The question is which volume per atom gives W (Pm-3m) a pressure of −21.7 GPa, with a tolerance of 2.0 GPa. LDA calculations in VASP settle it. Only the settings 11.89, 16.035, 16.732, 17.484, 18.126, 18.823 and 19.521 Å³ are available for calculation, and no values in between can be run.

At 18.823 Å³, the first calculation gives −14.7 GPa. It is known that a smaller volume means a higher pressure. Because the current value is too high, the next run used 19.521 Å³ and obtained −20.5 GPa. Since the result is within the tolerance, the search ends.